Search among 9 sheets that contain tellurium for one with an electron affinity of 4.424 eV, with a tolerance of 0.040 eV. The electron affinity of each candidate is calculated in turn, with rev-vdW-DF2 in Quantum ESPRESSO 7.5. The table below collects the mean nearest-neighbour distance of each candidate, known from previous calculations.

```
candidate,form,mean nearest-neighbour distance (Å)
Bi3SbTe6,single layer,3.07
Ge4TeSe3,single layer,2.56
Sn2TeSe,2 layers,2.83
TiTe2,single layer,2.77
GeBi2Te4,2 layers,3.04
Ge4TeSeS2,single layer,2.52
MoTeSe,single layer,2.61
WTe2,"parallel, Te over Te",2.74
SnBiSbTe4,2 layers,3.09
```

For sheets that contain tellurium, past results show a larger mean nearest-neighbour distance usually together with a larger electron affinity. Candidates are picked accordingly.

Starting with SnBiSbTe4, the result is 4.561 eV.

Above target, so the next pick is GeBi2Te4, whose mean nearest-neighbour distance, 3.04 Å, is smaller. Result: 4.414 eV.

Close enough to 4.424 eV. This crystal is the one, found after two runs.